We have 10 crystals of four elements. We want one with an elastic constant C13 of 78.53 GPa, give or take 3.00 GPa. Each candidate is calculated in turn, using MACE-MPA-0+D3(BJ) in MACE 0.3.16. Earlier calculations give the mean nearest-neighbour distance of each candidate. They are listed below.

| candidate | mean nearest-neighbour distance (Å) |
|---|---|
| Ba2ZrPbO6 (P4/mmm) | 2.294 |
| Hf2SiSnO8 (I-4m2) | 1.847 |
| MgZn3CdTe5 (R3m) | 2.685 |
| HfTiPb2O6 (P4mm) | 2.060 |
| Y2AlInN4 (R3m) | 2.279 |
| Y2AlIn2N5 (R-3m) | 2.295 |
| MgCd4Te2Se3 (R3m) | 2.689 |
| CsSnBr2Cl (P4/mmm) | 3.068 |
| ZrAl2PbO6 (P4/mmm) | 1.992 |
| Mg2Zn4Se5S (P3m1) | 2.453 |

Here a rule from crystals of four elements helps. As the mean nearest-neighbour distance goes up, the elastic constant C13 mostly goes down in these crystals. We choose accordingly.

The first candidate is Y2AlInN4. Its elastic constant C13 comes out at 101.64 GPa. Above the target, so the next candidate should have a larger mean nearest-neighbour distance. Y2AlIn2N5, at 2.295 Å, gives 87.41 GPa. Too high, so the next pick has a larger mean nearest-neighbour distance. That is Mg2Zn4Se5S, at 2.453 Å, and it comes out at 37.66 GPa. The search is over, and it found no match. Keep in mind what the rule told us. The wanted mean nearest-neighbour distance lies between 2.295 Å and 2.453 Å. Every untried candidate falls outside this range. For reference, Y2AlIn2N5 gave the closest result, 87.41 GPa.